### A crystal with a target effective hole mass from a set of crystals that contain indium

Which of 8 crystals that contain indium has an effective hole mass of 0.414 mₑ within 0.010 mₑ is determined by PBE calculations in Elk, one candidate at a time. Structural relaxation preceded these calculations and was done with PBEsol.

Earlier calculations provide the band gaps below for the candidates.

\begin{tabular}{lrr}
\hline
candidate & structure & band gap (eV) \\
\hline
ScInN2 & P-3m1 & 0.725 \\
NbInO4 & P-4m2 & 2.046 \\
Al3InSb2As2 & P-4m2 & 0.871 \\
ScInN2 & R-3m & 1.895 \\
In3AsP2 & I-4m2 & 0.302 \\
Al3InAs2P2 & P-4m2 & 1.325 \\
AlIn2AsP2 & P3m1 & 0.701 \\
AlInP2 & P-4m2 & 1.633 \\
\hline
\end{tabular}

Earlier results for crystals that contain indium show that those with a larger band gap mostly have a larger effective hole mass, which guides the choice.

First, AlIn2AsP2 is calculated: 0.157 mₑ. To raise the result, Al3InAs2P2 is chosen for its larger band gap of 1.325 eV. It gives 0.261 mₑ. The value is below the target. A candidate with a larger band gap, AlInP2 at 1.633 eV, gives 0.256 mₑ. With AlInP2, the result moved away from the target despite its band gap. The band gap is thus only a partial guide, and the search proceeds. Since the value falls short of the target, ScInN2 (R-3m) follows, with a larger band gap (1.895 eV) and a result of 0.414 mₑ. This crystal satisfies the target within tolerance and is the one sought.